# Screening crystals that contain gallium by band gap

One of 10 crystals that contain gallium is to be found whose band gap is 0.26 eV, to within 0.06 eV. PBE calculations in VASP 6.6.1 treat one candidate at a time.

Table: volume per atom for each candidate, from earlier calculations.

```
candidate    structure  volume per atom (Å³)
Ga3SbAs2            Cm                 25.81
AlGaIn2AsP3        R3m                 24.26
GaPt12GeSn2     I4/mmm                 16.09
Ga2TlP3          I-4m2                 23.15
GaInAsP             Pc                 24.95
AlGa5P6             Pm                 20.85
AlGa4Sb4As          Cm                 28.77
NdGaGe           P-6m2                 22.82
GaIn10Pb            C2                 27.40
GaAlN2            R-3m                  9.09
```

The choice uses a trend from earlier results for crystals that contain gallium: where the volume per atom is larger, the band gap is mostly smaller.

Starting with GaAlN2, the calculation gives 2.14 eV. The result is above the target. A larger volume per atom is needed, so Ga2TlP3 (23.15 Å³) comes next and gives 0.33 eV. Linear estimate from the last two results: volume per atom about 23.69 Å³. The nearest remaining candidate, AlGaIn2AsP3 at 24.26 Å³, gives 0.27 eV. With this result the target 0.26 eV is met, and this crystal is the answer.